We wanted to find the biaxial strain in the (10-10) plane at which the density of SiC (wurtzite) came to 3.099 g/cm³, within 0.020 g/cm³, and answered this with PET-OMAD-S calculations in UPET 0.3.1. Only 0, +1.5, +3 and +4.5 % were open to calculation, so the answer had to be chosen from among these values.

A first run was made at +4.5 %. It gave 2.984 g/cm³. Given a value that was too low, and given that stretching a crystal usually lowers its density, the search moved to +3 %. The calculation returned 3.059 g/cm³. From the last two runs, a linear estimate put the target at about +2.2 %. The nearest setting we could use was +1.5 %. It gave 3.135 g/cm³. The runs for +1.5 % and +3 %, neighbours among the available settings, lay on either side of 3.099 g/cm³. Both were outside the tolerance, so no setting was found. The nearer result was 3.135 g/cm³ for +1.5 %. Along a straight line between the two results, the target would have been reached at about +2.2 %.